## Finding the share of N replaced by O that gives Y2Sc3N5 (R-3m) the wanted lattice parameter a

This section looks for the share of N replaced by O that brings the lattice parameter a of Y2Sc3N5 (R-3m) to 3.297 Å within 0.001 Å. Each run is an r2SCAN calculation in the unnamed code. You can pick from 0, 2.86, 5 and 20 %, and no other settings are possible for the runs.

Starting at 5 %, we obtain 3.292 Å. Too low so far. To see which way the value moves, we try 0 % and get 3.297 Å. The run at 0 % gives 3.297 Å, which is within tolerance. The search took two runs.